At which share of Te replaced by Bi does the lattice parameter a of InCuTe2 (I-42d) reach 6.2227 Å, within 0.0070 Å? PET-OMat-S+D3(BJ) calculations in UPET 0.3.1 answer this. The available settings are 0, 5, 12.5 and 25 %, and no others.

At 25 %, the first result is 6.2399 Å. Since the first run, at an extreme setting, came out too high, the search can only move in one direction. 12.5 % is next and yields 6.2061 Å. The search ends without a match. 12.5 % and 25 % are adjacent settings whose results bracket 6.2227 Å, but neither is within the tolerance. Closest: 12.5 %, giving 6.2061 Å. A straight line between the two reaches the target near 18.6 %.